For ZnCdO2 (P3m1), the mean nearest-neighbour distance depends on the thickness of a film with (11-20) faces. Runs with PBEsol in the unnamed plane-wave code are used to find where it equals 1.981 Å, within 0.002 Å. The available runs are limited to 6.7, 10.1, 13.5 and 16.8 Å.

At 6.7 Å, the calculation yields 1.960 Å.

With the first run at the edge of the range and its value too low, one side of the range is closed. The next run is at 10.1 Å. Its value is 1.980 Å.

This lies within the tolerance. The search ends here.